Which of 10 crystals that contain silicon has an effective electron mass of 0.394 mₑ, within 0.010 mₑ? The effective electron mass is calculated with mBJ in VASP, one candidate at a time. All calculations start from structures that had been relaxed with r2SCAN. The band gap of every candidate is already known from earlier calculations. The table lists these values.

| candidate | structure | band gap (eV) |
|---|---|---|
| SnSiO4 | I4_1md | 4.24 |
| SiSn3O8 | C2 | 2.94 |
| Si2SnPbO8 | Imm2 | 2.81 |
| SiGeO4 | P2 | 6.92 |
| MgSiO3 | R-3c | 6.08 |
| Al2Ga2SiO8 | Cm | 5.50 |
| Si7SnC8 | F-43m | 2.17 |
| LuYSi2O7 | C2 | 7.05 |
| Zn4Si3GeN8 | P-4 | 3.87 |
| Si2CO6 | C2 | 8.76 |

Earlier results hold a useful trend for crystals that contain silicon. Their effective electron masses mostly rise with their band gaps, so a larger band gap points to a larger effective electron mass, and this guides the choice.

For the first candidate, Si2CO6, the result is 0.598 mₑ. Too high, so we move to a smaller band gap. For LuYSi2O7, with 7.05 eV, the result is 1.971 mₑ. The step to LuYSi2O7 went the wrong way, contrary to the rule of thumb. The band gap is only part of the picture. Result above target. Next candidate Si7SnC8, whose band gap of 2.17 eV is smaller. It gives 0.360 mₑ. Linear estimate for the band gap: about 2.27 eV. The nearest remaining candidate, Si2SnPbO8 at 2.81 eV, gives 0.322 mₑ. The result for Si2SnPbO8 moved away from the target, against the rule of thumb. So the band gap is not all that counts, and the search goes on. We need a higher value, so we move to a larger band gap. SiSn3O8 has 2.94 eV and gives 0.389 mₑ. This is the crystal sought. It was found after five runs.